Sought: the biaxial strain in the (001) plane at which Ta2VMn (P2/m) has a density of 12.823 g/cm³, within 0.020 g/cm³. Calculated with PBE in VASP. No settings other than -2, -1, 0, +1 and +2 % are available for runs.

The first run, at 0 %, gives 12.715 g/cm³. So far the result is too low, and because stretching a crystal usually lowers its density, the search moves to -1 %: 12.824 g/cm³. That is close enough to the target, so the search stops here. Between the runs, 12.823 g/cm³ is reached at about -0.99 % by interpolation.